**Search over pressure for a target mean nearest-neighbour distance in InCu2Ag (F-43m)**

This section determines the pressure required for InCu2Ag (F-43m) to reach a mean nearest-neighbour distance of 2.64 Å within 0.01 Å. All runs were performed in Quantum ESPRESSO at the PBEsol level. Runs can be carried out at 0, 2, 4, 6 and 8 GPa and at no other settings.

At 0 GPa, the first calculation yielded 2.69 Å. As the result is too high and pressure usually brings the atoms closer together, the search was moved accordingly. With 4 GPa, 2.67 Å was obtained. From a straight line through the last two points, the target is expected at approximately 10.0 GPa, so the nearest available setting, 8 GPa, was used next, giving 2.64 Å. With this result inside the tolerance, the search was concluded after three runs.